# Reaching a target band gap in K5AuAs2 (P6_3/mmc) by varying the share of As replaced by P

This study searches for the share of As replaced by P that brings the band gap of K5AuAs2 (P6_3/mmc) to 0.419 eV, to within 0.007 eV, using PBEsol calculations in VASP 6.6.1. Only the settings 0, 25, 50, 75 and 100 % were available for the runs.

Starting from 100 %, the first result is 0.521 eV. The opening run sat at one end of the available settings, and the value it produced was too high. The remaining candidates all lie on one side, so 50 % comes next. Its result is 0.453 eV. According to a straight line through the previous two runs, the target lies at about 25 %. At 25 %, the setting closest to this, the calculation gives 0.414 eV. That value is close enough to the target of 0.419 eV, and no further runs are needed.

The runs discussed above are summarized below, listed in the sequence in which they were made.

\begin{tabular}{lr}
\hline
share replaced (\%) & band gap (eV) \\
\hline
100 & 0.521 \\
50 & 0.453 \\
25 & 0.414 \\
\hline
\end{tabular}